### Finding the thickness of a film with (11-20) faces that gives MgZnSeS (P3m1) the wanted minimum direct gap

The question is at which thickness of a film with (11-20) faces the minimum direct gap of MgZnSeS (P3m1) reaches 2.312 eV, within 0.050 eV. We answer it with PBE calculations in VASP 6.6.1. We can only run the calculation at a fixed set of settings, namely 4, 8.1, 12.1 and 16.1 Å.

We start at 8.1 Å and get 2.591 eV. The result is too high. To find out which direction helps, we make a second run at 4 Å, which comes out at 3.103 eV. Since the step went the wrong way, the next run goes to the other side, at 16.1 Å, and gives 2.183 eV. Somewhere between 8.1 Å and 16.1 Å the target must be reached, so we try 12.1 Å next and get 2.345 eV. So the result falls within the tolerance, and the search is finished after four runs.